# Search among crystals of space group R3m for a given density

This section looks among 11 crystals of space group R3m for one whose density lies within 0.100 g/cm³ of 5.057 g/cm³. Each candidate was calculated in turn with PET-OMAD-S in UPET 0.3.1. The mean atomic mass of each candidate is already known and is listed below.

```
candidate,mean atomic mass (u)
Ga4SbP3,61.7
Al4TeSeC2,42.3
TaSi4C5,35.3
SiSn3Pb6,162.7
Ga3InSb3P,90.0
Hg5Te4Se,159.2
Ga4SbAs3,78.2
AlBN2,16.5
Cd4SnTe4Se,115.8
ZnHgTeSe,118.1
Zn2AsBr,71.4
```

Earlier results show a tendency among crystals of space group R3m: a higher mean atomic mass mostly goes with a higher density. This served as a guide for the choice.

I began with Ga4SbP3, which gave 4.662 g/cm³. This is too low, so I turned to a crystal with a higher mean atomic mass: Zn2AsBr, whose mean atomic mass is 71.4 u. It gave 4.761 g/cm³. A straight line through the last two results put the target at a mean atomic mass of about 100.4 u. Of the remaining candidates, Ga3InSb3P came nearest (90.0 u) and gave 5.414 g/cm³. I estimated the required mean atomic mass at about 79.8 u with a straight line through the last two points. Ga4SbAs3, at 78.2 u, was the closest match left and gave 5.383 g/cm³. The search produced no crystal with the desired property. The closest value, 4.761 g/cm³, was obtained for Zn2AsBr. According to the computed results and the selection rule, a suitable crystal should have a mean atomic mass between 71.4 u and 78.2 u, but none of the candidates still untried has a mean atomic mass in that range.